Runs with SevenNet-0 in SevenNet 0.13.0 search for the strain along [111] under uniaxial stress that brings the mean nearest-neighbour distance of PbTe (rock salt) to 3.2877 Å, within 0.0006 Å. At 0, +1.2, +2.4 and +3.6 % a run is possible, and at no other setting.

A first calculation at +2.4 % returns 3.2919 Å. So far the result is too high, and stretching a crystal usually moves its atoms apart. That points to 0 %, which gives 3.2837 Å.

The last two results, joined by a straight line, point to about +1.2 %. At +1.2 %, the closest setting, the value is 3.2877 Å. Close enough to 3.2877 Å. The search stops after three runs.